Goal: find the biaxial strain in the (0001) plane at which the volume per atom of HfV5CN5 (P3m1) equals 9.167 Å³ to within 0.020 Å³. Method: r2SCAN calculations in VASP 6.6.1. The available settings are -3.6, -2.4, -1.2 and 0 %. Values between them cannot be run.

We start at -3.6 %. The result is 8.848 Å³. The next run uses -1.2 % and gives 9.160 Å³. This choice follows from two facts: the value so far is too low, and stretching a crystal usually gives it more volume. This lies within the tolerance around the target, and the search is complete after two runs.